We look for the pressure that gives GdZn (CsCl type) a Fermi velocity of 3.497 ×10⁵ m/s, within 0.008 ×10⁵ m/s, using PBEsol calculations in VASP. You may choose from 0, 0.5, 1 and 1.5 GPa, and no other settings are possible.

At 0 GPa, the first run gives 3.404 ×10⁵ m/s.

Since the starting setting was an extreme one and its result came out too low, the search can only move in one direction. Trying 0.5 GPa gives 3.445 ×10⁵ m/s.

Taking a straight line through the last two points, the target falls at about 1.13 GPa. Running at the nearest setting, 1 GPa, gives 3.476 ×10⁵ m/s.

From a linear estimate based on the last two runs, the target lies near 1.34 GPa. The closest setting we can use is 1.5 GPa, giving 3.516 ×10⁵ m/s.

Between the neighbouring settings 1 GPa and 1.5 GPa, the results bracket 3.497 ×10⁵ m/s, yet both miss the tolerance. Of the two, 1.5 GPa comes closest with 3.516 ×10⁵ m/s. Interpolating linearly, the target would be reached near 1.26 GPa.